On the pressure at which Al7NiPt2Ru4 (P4mm) attains a set lattice parameter c

The pressure is to be found at which Al7NiPt2Ru4 (P4mm) has a lattice parameter c of 20.202 Å, within 0.020 Å. Calculations are done with PET-OMat-S in UPET. Only the settings 0, 4, 8 and 12 GPa can be used for runs.

The first run is made at 4 GPa. Result: 20.423 Å.
The value so far is too high. Since pressure usually shortens the lattice parameters, 12 GPa was run next. It gave 20.197 Å.
This is close enough to the target. The search was completed in two runs.